Adjustment of biaxial strain in the (0001) plane to reach a set mean nearest-neighbour distance for AlN (wurtzite)

Calculations with PBE+D3(BJ) in CP2K were used to find at which biaxial strain in the (0001) plane the mean nearest-neighbour distance of AlN (wurtzite) came to 1.904 Å, within 0.001 Å. The runs were restricted to the following settings: -0.75, 0, +0.75 and +1.5 %.

The run at 0 % came first and gave 1.887 Å. The value so far was too low. Since stretching a crystal usually moves its atoms apart, the next run used +1.5 %, which gave 1.904 Å. With this value inside the tolerance, the search was complete after two runs.